**PtSi (Pnma): setting the lattice parameter a by share of Si replaced by Ga**

The task is to find the share of Si replaced by Ga at which the lattice parameter a of PtSi (Pnma) reaches 5.6979 Å, within 0.0040 Å. We answer this with PET-MAD-S 1.6 calculations in UPET. The settings we are able to run are 0, 6.25, 12.5 and 25 %, and no others.

Starting at 25 %, we obtain 5.6746 Å. The first run used the setting at one end of the range, and its result was too low. That leaves only the settings on one side, so the next run uses 6.25 %, which gives 5.7074 Å. The linear estimate from the last two runs is about 11.7 %. At 12.5 %, the nearest available setting, we get 5.6895 Å. Here the search runs out of settings. 5.6979 Å lies between what 6.25 % and 12.5 % give, but both results are outside the tolerance. The nearer one comes from 12.5 %, with 5.6895 Å. A straight line between the two results suggests about 9.6 % as the setting that would reach the target.